Finding the share of H replaced by O that gives TiH2 (I4/mmm) a chosen lattice parameter c

For TiH2 (I4/mmm), the lattice parameter c is to reach 4.103 Å, within 0.020 Å. The share of H replaced by O needed for this is found with LDA calculations in CP2K. The calculations cover only the settings 0, 6.25, 12.5 and 25 %.

At 6.25 %, the first run gives 4.381 Å. The value is too high. The direction is not yet known. A second run at 25 % gives 4.497 Å. The direction was wrong. The next run is therefore at 0 %. It gives 4.104 Å. With this, the target is reached. Three runs were needed in total.